**La2AlRuO6 (P4/mmm): finding the right pressure for a target lattice parameter a**

What pressure puts the lattice parameter a of La2AlRuO6 (P4/mmm) at 3.841 Å? Within 0.004 Å is good enough. We try settings one by one with PET-OMat-S in UPET. The choices are 0, 3, 6, 9 and 12 GPa. Those are the only settings we can run.

At 0 GPa, the result is 3.895 Å. That's our starting point. So far the value is too high. We know that pressure usually shortens the lattice parameters. So the next setting is 3 GPa. It gives 3.875 Å.

Draw a straight line through the last two runs. It hits the target at about 8.1 GPa. The nearest setting we can use is 9 GPa. There we get 3.840 Å. That is inside the tolerance. We end the search after three runs.